To find the strain along [111] under uniaxial stress at which ZnTe (zinc blende) has a band gap of 1.171 eV (within 0.009 eV), I ran a series of PW91 calculations with FLEUR. The geometries used here come from an earlier relaxation with PBEsol. Keep in mind that the available settings are limited to 0, +1, +2 and +3 %.

The first run, at 0 %, gives 1.295 eV.

The first run used the setting at the very end of the range, and its result was too high, so the search continued with the settings on the only side left, beginning with +2 %. It gave 1.174 eV. That falls within the tolerance, so no further runs are needed.